Finding the right biaxial strain in the (001) plane for a chosen Fermi velocity in Cu2AgPt (P2/m)

The goal is a Fermi velocity of 7.44 ×10⁵ m/s for Cu2AgPt (P2/m), give or take 0.02 ×10⁵ m/s. The question is what biaxial strain in the (001) plane gets there. We use PBEsol calculations in VASP to find out. Runs were possible at a fixed set of settings only. These were -1, 0, +1 and +2 %.

The first run is at 0 %. It gives 7.28 ×10⁵ m/s. This falls short of the target. A single run cannot show the trend, so we test +1 %. It gives 7.43 ×10⁵ m/s. The target is reached, and the search ends after two runs.